### Tuning the minimum direct gap of SiC (R3m) by strain along [1-100] under uniaxial stress

I need the strain along [1-100] under uniaxial stress at which SiC (R3m) has a minimum direct gap of 2.982 eV, with a tolerance of 0.006 eV. To find it I ran PBEsol calculations in SIESTA 5.4.2 at several settings. For this check, calculations are possible at 0, +1.2, +2.4 and +3.6 % only, and I cannot add intermediate settings.

A first calculation at 0 % yields 3.070 eV. The first run was at the end of the setting range, and its value was too high. With only one direction left, I moved to +1.2 %, which gave 3.028 eV. From the last two runs, a linear estimate points to about +2.5 %, so I chose +2.4 % as the nearest available setting. It gives 2.986 eV. This is close enough to the target of 2.982 eV, and the search ends after three runs.

The complete run log, in order of execution, is as follows.

```
strain (%),minimum direct gap (eV)
0,3.070
1.2,3.028
2.4,2.986
```